# Searching crystals with the cubic Laves structure for a chosen density

The aim is to find, among 11 crystals with the cubic Laves structure, a crystal with a density of 2.99 g/cm³, allowing 0.40 g/cm³. Calculations with r2SCAN in VASP are done for one candidate after another.

For every candidate, the mean atomic mass is known in advance and is given in the following table.

| candidate | mean atomic mass (u) |
|---|---|
| Ca2La | 73 |
| NbCo2 | 70 |
| KSb2 | 94 |
| ZrAl2 | 48 |
| ScNi2 | 54 |
| LaIr2 | 174 |
| ZnAu2 | 153 |
| KAs2 | 63 |
| KBi2 | 152 |
| KP2 | 34 |
| Fe2Ni | 57 |

Earlier results give a useful pointer here: among crystals with the cubic Laves structure, those with a higher mean atomic mass tend, in most cases, to have a higher density as well.

A first calculation on KAs2 yields 4.38 g/cm³. As the value is too high, the next candidate should have a lower mean atomic mass. For ScNi2, with 54 u, the calculation gives 6.70 g/cm³. The result for ScNi2 moved away from the target, against the rule of thumb, so the mean atomic mass is evidently not all that matters. The search continues. As the value is too high, the next candidate should have a lower mean atomic mass. For KP2, with 34 u, the calculation gives 2.78 g/cm³. The search thus ends with this crystal, which matches the target of 2.99 g/cm³ within the tolerance. In total it took three runs.